At which strain along [1-100] under uniaxial stress does the volume per atom of Zr2Ti3N5 (R-3m) come to 10.739 Å³, within 0.010 Å³? This is determined below with PET-OMat-S in UPET. The settings considered here are restricted to -2, -1, 0, +1 and +2 %.

An initial run is made at 0 % and results in 10.640 Å³. It is known that stretching a crystal usually gives it more volume. With the current value too low, the calculation was therefore repeated at +2 %, which yielded 10.736 Å³. With this value, the target of 10.739 Å³ is met within the tolerance, so the search was ended after two runs.